Screening crystals of space group Im-3m by transverse speed of sound

A transverse speed of sound of 3.34 km/s, within 0.08 km/s, is sought among 12 crystals of space group Im-3m. The transverse speed of sound of each candidate is obtained separately from a MACE-MPA-0 calculation in MACE. Already known for all of them, the mean atomic mass is shown in the following table.

```
candidate	mean atomic mass (u)
Zn3Ni12Ge	60.82
NbMo7	95.57
TiNb3Al12	40.65
V7Cu	52.52
Hf4Ni7Ge6	91.80
Ti3NbAl12	35.02
Mn3FeNi12	57.81
Ta3Mo5	127.82
Ga4CoIr3	114.31
Li4MgHg3	81.73
V7Ru	57.21
Ca3Au8	154.18
```

Among crystals of space group Im-3m, a higher mean atomic mass has generally gone together with a lower transverse speed of sound in earlier results, which helps to decide which candidate to try. Starting with Li4MgHg3, the calculation gives 1.47 km/s. The value is too low, which points to a lower mean atomic mass. The next choice, Ti3NbAl12 at 35.02 u, yields 4.06 km/s. By a linear estimate from the last two results, the target corresponds to a mean atomic mass near 48.01 u. The closest remaining candidate is V7Cu (52.52 u), which yields 2.75 km/s. The last two results, taken on a straight line, point to a mean atomic mass of about 44.64 u, so TiNb3Al12 is chosen, whose mean atomic mass of 40.65 u is closest among those left. It gives 3.26 km/s. This meets the target of 3.34 km/s within the tolerance, so this crystal is the match, after four runs.